Using PBE in CP2K 2026.2, we searched among 13 crystals that contain silicon for one whose longitudinal speed of sound is 5.53 km/s, allowing a deviation of 0.20 km/s, and calculated the candidates one by one.

Previous calculations provide the volume per atom for all candidates, which are summarised in the table that follows.

```
candidate              volume per atom (Å³)
BaSiO3 (Amm2)                          13.9
CdSiAs2 (I-42d)                        25.0
HfVSi2 (Pmmm)                          15.3
Si3GeSn2 (Imm2)                        25.9
WSiGe (I4mm)                           14.6
MnAlCoSi (F-43m)                       11.1
NbPtSi (half-Heusler)                  18.2
SiGe2Pb (R3m)                          27.5
NiPdSi4 (R-3m)                         15.0
CoRuSi2 (P4/mmm)                       11.8
CrSi2 (P6_222)                         11.8
HfSiO4 (I4_1/amd)                      10.9
Si4GeC3 (P-43m)                        12.9
```

The selection was guided by the trend seen earlier for crystals that contain silicon, in which a larger volume per atom mostly comes with a lower longitudinal speed of sound. For HfVSi2, the first candidate, the longitudinal speed of sound turned out to be 5.30 km/s. With the value below the target, we moved to WSiGe, whose volume per atom of 14.6 Å³ is smaller, and found 5.99 km/s. With the value above the target, we moved to NiPdSi4, whose volume per atom of 15.0 Å³ is larger, and found 5.65 km/s. With this result the sought crystal had been found, and no further candidates were examined.